Identification of a crystal with a given mean nearest-neighbour distance among crystals of space group R3m that contain oxygen

Calculations with r2SCAN+D3(BJ) in the unnamed code are made, one candidate after another, to find which of 10 crystals of space group R3m that contain oxygen reaches a mean nearest-neighbour distance of 1.3007 Å within 0.0200 Å. The mean atomic mass is already known for each candidate and is listed below:

```
candidate,mean atomic mass (u)
GaInCdO4,52
ScZn3InO6,41
ZrHf2TiO8,52
GaInCuO4,45
MoO2,43
TeCO,52
Zn3GaInO6,43
CSO,20
AlSbO3,39
Zn3AlInO6,39
```

The choice follows a trend seen in earlier results for crystals of space group R3m that contain oxygen, in which a higher mean atomic mass mostly goes with a larger mean nearest-neighbour distance. For ZrHf2TiO8, the first candidate, the calculation yields 2.1257 Å. A lower mean atomic mass is called for, as the last value was too high. For AlSbO3, with a mean atomic mass of 39 u, the calculation gives 1.8864 Å. Since the value is too high, CSO is calculated next, its mean atomic mass (20 u) being lower. The result is 1.2917 Å. This crystal is the one sought, and the search concludes after three runs.